Question: which of 10 crystals of space group P4_2/mnm has a maximum zone-centre phonon frequency without LO shift of 958.96 cm⁻¹, within 30.00 cm⁻¹? The maximum zone-centre phonon frequency without LO shift is calculated for one candidate at a time with PBEsol in Quantum ESPRESSO 7.5.

The table below lists the bulk modulus of each candidate, taken from earlier calculations.

| candidate | bulk modulus (GPa) |
|---|---|
| AlN | 190 |
| SnO2 | 191 |
| MgP2O6 | 237 |
| BeO | 206 |
| CdO | 91 |
| MgS | 52 |
| InP | 62 |
| Ge | 57 |
| TiO2 | 227 |
| GaN | 177 |

Earlier results for crystals of space group P4_2/mnm show that those with a higher bulk modulus mostly have a higher maximum zone-centre phonon frequency without LO shift. This guides the choice of candidates. Starting with CdO gives a maximum zone-centre phonon frequency without LO shift of 484.20 cm⁻¹. Since the result falls short, TiO2 is chosen for its higher bulk modulus of 227 GPa. Result: 795.98 cm⁻¹. That is too low, so a crystal with a higher bulk modulus is next: MgP2O6, with a bulk modulus of 237 GPa. It gives 978.95 cm⁻¹. Result within tolerance: MgP2O6, with 978.95 cm⁻¹. Runs made: three runs.